Finding a crystal with a wanted maximum zone-centre phonon frequency without LO shift among crystals that contain mercury

This search covers 10 crystals that contain mercury. The aim is a maximum zone-centre phonon frequency without LO shift of 223 cm⁻¹, with a tolerance of 7 cm⁻¹, and the maximum zone-centre phonon frequency without LO shift is computed with PET-MAD-S 1.6 in UPET 0.3.1 for one candidate at a time. Below are the values of mean nearest-neighbour distance for all candidates, as obtained in earlier calculations.

| candidate | structure | mean nearest-neighbour distance (Å) |
|---|---|---|
| SrHg2As2 | R-3m | 2.76 |
| Cd2HgTe2S | P3m1 | 2.70 |
| LaTlHg2 | Heusler | 3.24 |
| Hg2PbTeSe2 | Immm | 2.86 |
| SrHgCl3 | R3c | 2.90 |
| Cd5Hg5Se8S2 | Cm | 2.63 |
| Mg5HgTe4Se2 | P3m1 | 2.69 |
| CuAgHgI4 | P222 | 2.68 |
| Zn2Cd2HgS5 | Cm | 2.42 |
| ScAuHg2 | Heusler | 2.96 |

Earlier results for crystals that contain mercury show that those with a larger mean nearest-neighbour distance mostly have a lower maximum zone-centre phonon frequency without LO shift. We use this to guide the choice of candidates.

1. Our first calculation was for Zn2Cd2HgS5. Its maximum zone-centre phonon frequency without LO shift is 316 cm⁻¹.
2. The target lies lower, so we went to a crystal with a larger mean nearest-neighbour distance: Mg5HgTe4Se2, at 2.69 Å, which gives 314 cm⁻¹.
3. The result is above the target, which points to a crystal with a larger mean nearest-neighbour distance. Next is SrHgCl3 (2.90 Å), giving 223 cm⁻¹.

That matches the target of 223 cm⁻¹ within the tolerance, and the search ends after three runs.